The objective is to find, among 16 crystals that contain boron, a crystal whose density is 5.9 g/cm³ within 0.3 g/cm³. Each candidate is calculated separately with rSCAN in GPAW 26.7.0. The mean atomic masses of the candidates are known beforehand and are tabulated below.

```
candidate    structure  mean atomic mass (u)
CuBS2            I-42d                  34.6
B3Sb2As           P3m1                  58.5
AlBSbP            P3m1                  47.6
B2SbP            P-4m2                  43.6
GaB5As6           Pmm2                  47.8
InBSbP            P3m1                  69.6
BP         zinc blende                  20.9
ReB2          P6_3/mmc                  69.3
InBN2              R3m                  38.4
SrAl2B2O7          R32                  22.9
InBPN             P3m1                  42.7
GaBSbP            P3m1                  58.3
B3AsP2            P3m1                  28.2
AlBN2              R3m                  16.5
AlBPN             P3m1                  20.7
HfB2            P6/mmm                  66.7
```

Previous results for crystals that contain boron suggest that a higher mean atomic mass is mostly accompanied by a higher density. The next candidate is chosen on this basis.

Starting with GaBSbP, the calculation yields a density of 5.0 g/cm³. To raise the result, the next crystal has a higher mean atomic mass: HfB2, at 66.7 u. Its calculation gives 11.2 g/cm³. Using a linear estimate from the last two results, the target corresponds to a mean atomic mass of about 59.5 u. B3Sb2As is closest with 58.5 u, and its calculation yields 5.9 g/cm³. The search is therefore complete, with this crystal as the result after three runs.